Calculations with r2SCAN in VASP 6.6.1 are used to find the pressure at which the lattice parameter b of HfTaGeO6 (Imm2) equals 4.9529 Å to within 0.0050 Å. Only the settings 0, 5, 10 and 15 GPa were available for the runs.

First, 0 GPa is tried, giving 4.9877 Å.

It is known that pressure usually shortens the lattice parameters. With the present value too high, the next run therefore uses 10 GPa, which yields 4.9198 Å.

Drawing a straight line through the last two results puts the target at about 5.1 GPa, so the next run is at 5 GPa, the nearest setting available. It gives 4.9520 Å.

This is within the tolerance, so the search ends here.

The table below lists all runs described above, in the order in which they were carried out.

| pressure (GPa) | b (Å) |
|---|---|
| 0 | 4.9877 |
| 10 | 4.9198 |
| 5 | 4.9520 |